A degree of spin polarisation near the Fermi level of 17 %, within 3 %, is looked for among 11 crystals of space group R-3m. Candidates are calculated singly with r2SCAN in VASP. Prior to these calculations, the structures were relaxed with PBEsol.

For each candidate, the mean atomic mass is known beforehand. These values are listed here.

```
candidate   mean atomic mass (u)
Mn2PI                       66.9
MgCuO2                      30.0
Al3Co2Ni2                   45.2
Mn2PCl                      44.1
CrFeIr4Ge2                 127.7
CoNi3                       58.8
ScVAs2                      61.4
Mn2PBr                      55.2
Fe2SbBr                     78.3
Nb2FePt3                   137.8
MnZnTe2                     93.9
```

The candidates were chosen with the help of a trend seen in earlier results for crystals of space group R-3m: where the mean atomic mass is higher, the degree of spin polarisation near the Fermi level is mostly lower.

1. For Mn2PI, the first candidate, a degree of spin polarisation near the Fermi level of 32 % is calculated.
2. With the result above the target, MnZnTe2 is calculated next, as its mean atomic mass of 93.9 u is higher. This yields 15 %.

With this, the sought crystal is found, and no further candidates were calculated.